Identifying crystals that contain platinum with a target band gap

Among 9 crystals that contain platinum, we seek one with a band gap of 5.5 eV to within 0.1 eV, calculating the band gap with PBE0@PBE in GPAW for one candidate at a time. The calculations employ structures relaxed in advance with PBEsol.

The table below lists the previously known mean atomic mass of each candidate.

<table>
<tr><th>candidate</th><th>mean atomic mass (u)</th></tr>
<tr><td>Cs2PtBr6 (Fm-3m)</td><td>104.48</td></tr>
<tr><td>CdPtF6 (R-3)</td><td>52.68</td></tr>
<tr><td>ZnPtF6 (R-3m)</td><td>46.81</td></tr>
<tr><td>Cs2Pt3S4 (Fmmm)</td><td>108.81</td></tr>
<tr><td>HgPtF6 (R-3m)</td><td>63.71</td></tr>
<tr><td>InAgPt3O8 (R3m)</td><td>71.99</td></tr>
<tr><td>PtGeF6 (R-3m)</td><td>47.71</td></tr>
<tr><td>Rb4PdPtC4 (P-3m1)</td><td>69.14</td></tr>
<tr><td>CdPtF6 (R-3m)</td><td>52.68</td></tr>
</table>

For crystals that contain platinum, earlier data suggest that the band gap is mostly smaller where the mean atomic mass is higher, which is used to direct the search. The first candidate, CdPtF6 (R-3), gives a band gap of 5.1 eV. Since the result lies below the target, the next candidate should have a lower mean atomic mass. The choice is ZnPtF6 (46.81 u), giving 5.5 eV. As this matches the target within the tolerance, the crystal sought has been found and the search terminates.